Picking one crystal from crystals of space group Amm2 by its minimum direct gap

Goal: find which of 12 crystals of space group Amm2 has a minimum direct gap of 1.820 eV, within 0.090 eV. The minimum direct gap is calculated for one candidate at a time with PBE in VASP. The candidates, with formation energy as known from earlier calculations:

```
candidate   formation energy (eV/atom)
RbLiTa2O6                        −2.61
Ga4As3P                          −0.36
Al2Ga2AsP3                       −0.49
BaSrZr2O6                        −3.29
CsLuTi2O6                        −2.88
La3AlO6                          −3.26
KTi2BiO6                         −2.45
Zn2CdSnO4                        −1.15
KLiTa2O6                         −2.65
Ag5PS4Cl2                        −0.29
NaTaO3                           −2.65
NaLiTa2O6                        −2.64
```

Among crystals of space group Amm2, a higher formation energy has mostly gone with a smaller minimum direct gap in earlier results, so that guides which candidate to try.

1. NaTaO3 is calculated first and gives 3.113 eV.
2. That is too high, so the next candidate should have a higher formation energy: Zn2CdSnO4, with −1.15 eV/atom, which gives 1.152 eV.
3. To raise the result, the next crystal has a lower formation energy: KTi2BiO6, at −2.45 eV/atom. Its calculation gives 2.963 eV.

Zn2CdSnO4 gave the closest result, 1.152 eV. By the rule guiding the search and the results so far, the wanted crystal needs its formation energy between −2.45 eV/atom and −1.15 eV/atom. No untried candidate is in that window, so the search stops after three runs.